### Finding the share of Ta replaced by Nb that gives TaC (rock salt) a chosen bulk modulus

Let me now determine at which share of Ta replaced by Nb the bulk modulus of TaC (rock salt) equals 292 GPa to within 2 GPa. I calculate it with PET-OMat-S, running UPET. Keep in mind that the only settings I am able to compute are 0, 25, 50, 75 and 100 %.

Starting at 0 %, I find 323 GPa.
My first run used a setting at one end of the range, and the value came out too high. That leaves settings on one side only, so I try 25 % next, which gives 311 GPa.
The linear estimate from the last two runs is about 65 %. The nearest setting I can use is 75 %, and there I obtain 291 GPa.
That is within the tolerance, so I stop here.